### Matching a required volume per atom within crystals of space group Pmmm

The volume per atom of 12 crystals of space group Pmmm is calculated one candidate at a time, with PBE in VASP 6.6.1, until one reaches 27.22 Å³ within 0.20 Å³.

For all candidates the mean atomic mass is known and listed below.

| candidate | mean atomic mass (u) |
|---|---|
| Hg2Sn2TeSe3 | 125.39 |
| NiIr3Si8 | 71.67 |
| Hf2RuWN4 | 87.24 |
| TiTaAlCo | 78.68 |
| TaW3Si8 | 79.76 |
| CdGeB4 | 38.05 |
| Ni3Pt3Si2 | 102.19 |
| NbV2WO8 | 42.22 |
| InGeB4 | 38.45 |
| V9Ga2Sn | 59.72 |
| W2SiGeO8 | 49.70 |
| Cr3GaB4 | 33.62 |

Within crystals of space group Pmmm, earlier results show mean atomic mass and volume per atom mostly rising together, a higher mean atomic mass with a larger volume per atom. This guides the search.

The first candidate is Ni3Pt3Si2, with a volume per atom of 12.92 Å³. The result lies below the target, so Hg2Sn2TeSe3 is tried next, as its mean atomic mass is higher (125.39 u). It gives 27.29 Å³. This meets the target within the tolerance, so the search ends here with this crystal.